### Picking out one of the crystals of two elements by its band gap

Among 13 crystals of two elements, we look for one with a band gap of 1.491 eV, within 0.100 eV. We calculate candidates one by one with AK13 in VASP. Before these calculations, we relax the crystal structures with r2SCAN. Below we list the mean atomic mass of the candidates, known beforehand.

| candidate | structure | mean atomic mass (u) |
|---|---|---|
| SiC | P6_3mc | 20 |
| Si7Sn | Pmm2 | 39 |
| SiC | zinc blende | 20 |
| BaSb | P-6m2 | 130 |
| ZnS | P6_3mc | 49 |
| BaAs | P-6m2 | 106 |
| InN | wurtzite | 64 |
| InS | Pnnm | 73 |
| Si7Ge | Pmm2 | 34 |
| Y2O3 | P-3m1 | 45 |
| GaN | wurtzite | 42 |
| SiGe | zinc blende | 50 |
| Pd3Sn | Cu3Au type | 109 |

Among crystals of two elements, a higher mean atomic mass mostly goes with a smaller band gap, according to earlier results. This guides our next pick. We start with InN, whose band gap comes out at 0.469 eV. That is too low, so we turn to a crystal with a lower mean atomic mass: Si7Sn, with 39 u. It gives 1.161 eV. Too low. A lower mean atomic mass should help, so we try Si7Ge (34 u) and get 1.518 eV. That value matches the target, 1.491 eV, and the search ends after three runs.